The volume per atom at which MnSb (CsCl type) reaches a target pressure

We sought the volume per atom at which the pressure of MnSb (CsCl type) reaches -4.1 GPa, within 0.8 GPa, using PBE calculations in VASP. The accessible settings are restricted to 16.364, 19.028, 19.725, 19.789, 20.931 and 22.453 Å³.

The starting point was 20.931 Å³, which gave -20.2 GPa. So far the result is too low. It is known that a smaller volume means a higher pressure. The search therefore moves to 19.725 Å³. There the value is -17.1 GPa. The last two runs define a straight line that meets the target at roughly 14.668 Å³. The nearest setting we could use was 16.364 Å³, and it gave -4.6 GPa. This meets the tolerance. In total, the search required three runs.